Finding a crystal of the desired lattice parameter b among crystals of space group Pmmm that contain selenium

The search covered 9 crystals of space group Pmmm that contain selenium, and the aim was a lattice parameter b of 5.4394 Å, within 0.0200 Å. The lattice parameter b was obtained for each candidate in turn with PET-OMat-S in UPET. Before the search, the mean atomic mass of every candidate was available. These values are listed in the table that follows.

```
candidate    mean atomic mass (u)
Cd2Sn2TeSe3                 103.3
Sc2ZrAs2Se2                  69.8
Cd2Hg2Te3Se                 136.0
Hg2Sn2TeSe3                 125.4
Zn2Sn2TeSe3                  91.6
CdPb3Te3Se                  149.5
Pb4TeSe2S                   143.3
Pb4SeS3                     125.5
Sn2Pb2TeSe3                 127.0
```

In choosing among the candidates, use was made of earlier results for crystals of space group Pmmm that contain selenium: those with a higher mean atomic mass had mostly shown a larger lattice parameter b.

A first calculation, for Sn2Pb2TeSe3, gave a lattice parameter b of 6.2574 Å. This was too high, so a crystal with a lower mean atomic mass was taken next: Sc2ZrAs2Se2, whose mean atomic mass was 69.8 u. It gave 5.4435 Å. The crystal examined last was accordingly the one being looked for.